Calculations in VASP with PBE+D3 are used here. They should find the biaxial strain in the (001) plane at which GeSnN2 (Ima2) reaches a band gap of 0.731 eV, within 0.004 eV. All structures come from an earlier relaxation with PBEsol. We may pick from 0, +0.5, +1 and +1.5 %. No other setting can be run.

The first run, at 0 %, gives 0.649 eV. Because the first run sat at the end of the range and came out too low, only one side can be searched. +0.5 % is tried next. It yields 0.676 eV. The linear estimate from the last two runs is +1.52 %. Nearest to that is +1.5 %, which gives 0.730 eV. Close enough. The target of 0.731 eV is reached, and the search ends after three runs.